For CO2 (Cmce), the aim is a lattice parameter b of 4.933 Å, within 0.030 Å, and the quantity to be varied is the pressure. The calculations were carried out at the PET-OMat-S+D3(BJ) level in UPET 0.3.1. Calculations are, however, available only at 0, 2, 4 and 8 GPa, so the answer must be drawn from these settings alone.

We begin at 4 GPa, which gives 4.528 Å.

Because pressure usually shortens the lattice parameters, a value that is too low indicates which side of the range to explore. The next run, at 0 GPa, yields 4.924 Å.

This agrees with the target of 4.933 Å to within the tolerance, and the search ends after two runs.